### Share of Nb replaced by Ta as a control on the density of NbN (I4_1md)

Using PBEsol in VASP 6.6.1, we look for the share of Nb replaced by Ta that brings the density of NbN (I4_1md) to 8.48 g/cm³, within 0.30 g/cm³. Here the calculation accepts only a few settings, namely 0, 25, 50, 75 and 100 %.

A first calculation at 50 % gives 11.76 g/cm³.

Too high. With only one run we lack a direction, so we calculate at 0 % and find 8.33 g/cm³. That value lies close enough to the target, 8.48 g/cm³, and we stop after two runs.